### Finding the biaxial strain in the (110) plane that gives Ti2N (rutile) a chosen mean nearest-neighbour distance

Our target is a mean nearest-neighbour distance of 2.0830 Å for Ti2N (rutile), with a tolerance of 0.0010 Å. The setting we vary is the biaxial strain in the (110) plane, and each run uses r2SCAN in VASP. In this workflow the setting can take the values -1.2, 0, +1.2 and +2.4 % and nothing in between.

Our first setting is 0 %. The result is 2.0754 Å. The current value is too low. Since stretching a crystal usually moves its atoms apart, the next setting has to lie on the side that corrects this, which is +2.4 %. It gives 2.0832 Å. With that, the target is reached within the tolerance and the workflow stops. Exactly 2.0830 Å would correspond to about +2.34 %, interpolated between the runs.